Calculations with r2SCAN+rVV10 in VASP were run to find the pressure that brings the minimum direct gap of Mg2Ge (antifluorite) to 1.85 eV, within 0.01 eV. Only the following settings are available for the runs: 0, 0.5, 1 and 1.5 GPa.

With the first setting, 0 GPa, the value is 1.70 eV. Because the opening run already used the outermost setting and came out too low, the search could move in one direction only. The next run used 1 GPa, with the result 1.80 eV. A straight line through the last two runs reaches the target at about 1.50 GPa. The nearest available setting is 1.5 GPa, which gives 1.85 eV. With this, the search is complete after three runs.